This page tracks a search: what share of S replaced by P brings the lattice parameter b of TaAgS3 (Cmcm) to 14.44 Å, to within 0.04 Å? The calculations use PET-OMat-S in UPET 0.3.1. Only 0, 5.56, 8.33 and 16.67 % are available as settings for the runs.

Our first run uses 16.67 % and returns 14.53 Å. Our first run sits at an extreme setting, and its value comes out too high. Only settings on one side remain, so we try 8.33 % next, which gives 14.33 Å. We find no setting that hits 14.44 Å. The results for 8.33 % and 16.67 % sit on either side of it, both outside the tolerance. Of the two, 16.67 % is closer, with 14.53 Å. A straight line through both results crosses 14.44 Å near 12.9 %.